The question addressed was which of 12 crystals that contain palladium would have a Young's modulus of 134.24 GPa with a tolerance of 7.00 GPa. Calculations with PET-OMat-S in UPET were performed on one candidate at a time.

For each candidate, the volume per atom obtained in earlier calculations is listed in the table that follows.

```
candidate    structure  volume per atom (Å³)
HgPd2Se3         P-3m1                 21.98
CoNiPd            P3m1                 12.53
In4NiPd         P4/mmm                 21.35
CoCuPdPt          Pmmm                 13.62
Fe2Co2Ni3Pd       Pmm2                 11.61
ScPd5            F-43m                 16.74
Pd5Pb3            Pbam                 19.52
Pd2Pt4Si2Ge       Immm                 16.16
PdTe2             Pa-3                 24.94
Pd3PtS4           Fmmm                 19.25
Ba2Pd4Sb3P        P4mm                 24.99
Co2PdPt           Pmmm                 13.37
```

The choice of candidates was guided by earlier results for crystals that contain palladium, in which the Young's modulus was mostly lower where the volume per atom was larger.

For PdTe2, the first candidate, the calculated Young's modulus was 51.58 GPa. To raise the result, a candidate with a smaller volume per atom was selected, namely Pd3PtS4 (19.25 Å³). It gave 66.08 GPa. Being too low, the result led to the choice of CoCuPdPt, a crystal with a smaller volume per atom of 13.62 Å³, which yielded 164.20 GPa. A linear estimate based on the last two results gave a volume per atom of about 15.34 Å³. The candidate Pd2Pt4Si2Ge, with 16.16 Å³, was closest and resulted in 136.96 GPa. With this result the search was complete, as the crystal met the target.